Exercise: at which uniaxial strain along z does the band gap of PbO (P4/nmm) reach 1.17 eV, within 0.01 eV? We answer this with calculations using PBE+D3(BJ) in the unnamed code. The runs can be done at -3, -2.4, -1.2, -0.6 and 0 %. No other settings are possible.

The first setting is 0 %. The value there is 1.27 eV.

Since the first run sits at the end of the range and gives a value that is too high, only one direction is open. We try −1.2 %. This gives 1.23 eV.

A straight line through the last two runs reaches the target at about −3.00 %. The nearest setting available is −3 %. It gives 1.17 eV.

That is within the tolerance, and no further run is needed.